**Screening crystals of space group P-4m2 for a prescribed density of states near the Fermi level**

The aim is to find, among 8 crystals of space group P-4m2, a crystal whose density of states near the Fermi level is 0.317 states/eV per atom within 0.010 states/eV per atom. Each candidate is calculated in turn with WC in SIESTA. Before these calculations, the structures were relaxed with PBEsol.

Below, each candidate is listed with its known mean atomic mass.

\begin{tabular}{lr}
\hline
candidate & mean atomic mass (u) \\
\hline
NiAuO2 & 71.92 \\
La2CoCuSb4 & 110.92 \\
Al3Ga3Au2 & 85.51 \\
NbVO4 & 34.64 \\
Al3Ga3Cd2 & 64.37 \\
Al3Ga3Cu2 & 52.15 \\
Al3Ga3Ag2 & 63.23 \\
HfNbO4 & 55.90 \\
\hline
\end{tabular}

For crystals of space group P-4m2, earlier results link the mean atomic mass to the density of states near the Fermi level. Those with a higher mean atomic mass mostly have a higher density of states near the Fermi level. The search makes use of this trend.

The first calculation, for Al3Ga3Cd2, gives 0.370 states/eV per atom.

This result is too high, so the next candidate should have a lower mean atomic mass. It is HfNbO4, with a mean atomic mass of 55.90 u, and gives 0.642 states/eV per atom.

Contrary to the expected trend, HfNbO4 lies further from the target. The mean atomic mass alone does not decide the outcome. Since the value is too high, NbVO4 is taken next for its lower mean atomic mass of 34.64 u. The result is 0.285 states/eV per atom.

This result is too low, so the next candidate should have a higher mean atomic mass. It is Al3Ga3Cu2, with a mean atomic mass of 52.15 u, and gives 0.323 states/eV per atom.

This value is within the tolerance. The search ends with this crystal, after four runs.